Tuning the density of Ga4InN5 (R3m) through the biaxial strain in the (0001) plane

Using PET-OMat-S in UPET, we determine the biaxial strain in the (0001) plane at which Ga4InN5 (R3m) attains a density of 5.98 g/cm³, to within 0.02 g/cm³. We compute this quantity only at -3, -1.5, 0 and +1.5 %.

Starting at 0 %, we obtain a value of 6.12 g/cm³. With the current value too high, we turn to +1.5 %, because stretching a crystal usually lowers its density. This run yields 5.97 g/cm³. The result meets the tolerance, and no further runs are needed.